We search for the biaxial strain in the (001) plane that brings the mean nearest-neighbour distance of Mg10InTl (C2) to 3.124 Å within 0.003 Å, using PBEsol in SIESTA 5.4.2. Runs are available at -3.6, -2.4, -1.2 and 0 % and at no other setting.

We start at 0 % and obtain 3.134 Å. With the value too high, the study turns to the side that the physics favours, because stretching a crystal usually moves its atoms apart. It runs -2.4 % and obtains 3.100 Å.

From the last two runs, a linear estimate puts the target at about -0.7 %. The run at -1.2 %, the nearest available setting, returns 3.126 Å. This is within the tolerance, so the search ends.